Using Tersoff in LAMMPS, I search for the biaxial strain in the (10-10) plane at which the volume per atom of SiC (P3m1) equals 10.278 Å³, within 0.030 Å³. For this question, I am limited to -2, -1, 0, +1 and +2 %.

A run at 0 % comes first, and it yields 10.085 Å³. My result is too low at this point. Since stretching a crystal usually gives it more volume, the next setting should be +1 %. It gives 10.260 Å³. The result is close enough to the target, so I end the search after two runs.